# A worked example: setting the maximum zone-centre phonon frequency without LO shift of SrTiO3 (cubic perovskite) through the biaxial strain in the (111) plane

This section shows how the biaxial strain in the (111) plane needed for a maximum zone-centre phonon frequency without LO shift of 542.56 cm⁻¹ in SrTiO3 (cubic perovskite) can be found by calculation. We accept a deviation of 4.00 cm⁻¹ and use PET-OMAD-S in UPET. Only the settings -3, -2, -1 and 0 % are available for the calculations.

Our starting point is 0 %, which gives 519.61 cm⁻¹. With the first run at an end of the range and its result too low, the remaining candidates lie on one side. -2 % is run next and gives 570.22 cm⁻¹. If we draw a straight line through the last two runs, it meets the target at roughly -0.9 %. We therefore take the nearest available setting, -1 %, and obtain 544.64 cm⁻¹. This completes the search: -1 % gives 544.64 cm⁻¹, which meets the target. It took three runs in all.

For reference, every run from the preceding steps is collected in the following table, in the order of execution.

```
strain (%)  max. phonon at Γ, no LO shift (cm⁻¹)
0                                         519.61
-2                                        570.22
-1                                        544.64
```